I wanted to find the biaxial strain in the (010) plane at which Al5CoCu (Cm) has a volume per atom of 14.182 Å³ (tolerance 0.010 Å³), so I ran GPAW 26.7.0 with PBEsol at several settings. Runs are possible only at -1, -0.5, 0, +0.5 and +1 %.

I started at −1 % and got 13.937 Å³. The last result was too low, and since stretching a crystal usually gives it more volume, −0.5 % was the sensible next setting. That run gave 13.993 Å³. From a linear estimate based on the last two results, the target should lie near +1.19 %. I ran the closest available setting, +1 %, and got 14.189 Å³. This meets the target of 14.182 Å³ within the tolerance, and I ended the search after three runs.

The table below collects the runs described above, in the order in which I made them.

| strain (%) | volume per atom (Å³) |
|---|---|
| −1 | 13.937 |
| −0.5 | 13.993 |
| 1 | 14.189 |